Finding the strain along [1-100] under uniaxial stress that gives Hf2NbO6 (P-3m1) a target uniaxial stress

The target is a uniaxial stress of -2.82 GPa for Hf2NbO6 (P-3m1), with a tolerance of 0.30 GPa. We vary the strain along [1-100] under uniaxial stress and compute each setting with PBEsol in VASP. The setup permits runs at -1.5, -0.75, +0.75 and +1.5 %. No intermediate or further settings enter the calculation.

We begin with a run at -0.75 %. It gives -1.34 GPa.

So far the value is too high. We know that more stretching needs more tensile stress. The next run therefore uses -1.5 % and returns -2.65 GPa. With this result inside the tolerance around the target of -2.82 GPa, the search concludes after two runs.